At which pressure does the lattice parameter c of H4SeCN2 (P2_12_12) reach 5.5914 Å, within 0.0070 Å? I answer this question with r2SCAN+D3(BJ) calculations in the unnamed plane-wave code. For this question, I am limited to 0, 1, 2 and 3 GPa.

At 0 GPa the calculation gives 5.6943 Å.
My result is too high at this point. Since pressure usually shortens the lattice parameters, the next setting should be 2 GPa. It gives 5.5865 Å.
This result, 5.5865 Å at 2 GPa, is within the tolerance, so the search ends after two runs.